At which biaxial strain in the (0001) plane does the density of Hf5CN4 (R-3m) come to 13.072 g/cm³, within 0.050 g/cm³? We answer this with PBE calculations in VASP. Calculations are available only at -1.5, 0, +1.5 and +3 %.

We begin at 0 %, which gives 13.462 g/cm³. It is known that stretching a crystal usually lowers its density. As the result was too high, the search moved to +1.5 % and obtained 13.210 g/cm³.

A straight line through the two most recent points meets the target near +2.3 %. The run at +3 %, the nearest possible setting, yields 12.960 g/cm³. Although 13.072 g/cm³ falls between the results for the adjacent settings +1.5 % and +3 %, neither lies within the tolerance. The closest result is 12.960 g/cm³, from +3 %. A linear estimate between the two places the target at about +2.3 %.